I looked for a crystal among 14 crystals that contain lanthanum whose band gap is 3.879 eV to within 0.200 eV, computing one at a time with PBE in FLEUR MaX-R8.1. Relaxation was done separately, with r2SCAN.

Each candidate's mean atomic mass is known in advance:

```
candidate          structure  mean atomic mass (u)
LaAl2            cubic Laves                  64.3
LaI2                fluorite                 130.9
La2Pt2SiGe              Imm2                 128.1
LaYZr2O7                Imma                  47.5
LaAlO3                  R-3c                  42.8
La2HfTiO7               Imma                  56.0
NaLaZr2O6             P4/mmm                  44.0
LaAgO3      cubic perovskite                  59.0
La2ScFeO6                R-3                  47.5
LaCuO2                  R-3m                  58.6
NaLaO2                  R-3m                  48.5
NaLaSn2O6              Fm-3m                  49.5
LaZn2                   Imma                  89.9
La2Ti2O7               Fd-3m                  44.1
```

The choice uses a trend from earlier results for crystals that contain lanthanum: where the mean atomic mass is higher, the band gap is mostly smaller. I started with La2Pt2SiGe. Its band gap comes out as 0.000 eV. Too low. A lower mean atomic mass should help, so the next candidate is LaCuO2, with a mean atomic mass of 58.6 u. It gives 2.482 eV. As the value fell short of the target, LaAlO3, whose mean atomic mass is lower at 42.8 u, was calculated next and gave 3.885 eV. So this one matches 3.879 eV, and the search ends here.